Finding the share of Cl replaced by Br that gives Cs3P2Cl9 (P-3m1) a target formation energy

The aim of this search is to find the share of Cl replaced by Br at which the formation energy of Cs3P2Cl9 (P-3m1) reaches -1.346 eV/atom, within 0.009 eV/atom. Each run is an r2SCAN calculation in GPAW 26.7.0. Calculations are possible at 0, 11.1, 44.4, 77.8 and 100 %. Settings in between these values are not covered.

The first run, at 0 %, gives -1.432 eV/atom. The first run used the setting at one end of the available range, and its result was too low. Only settings on one side of it remain, so the next run uses 44.4 %, which gives -1.351 eV/atom. This result is within the tolerance, so the search ends here.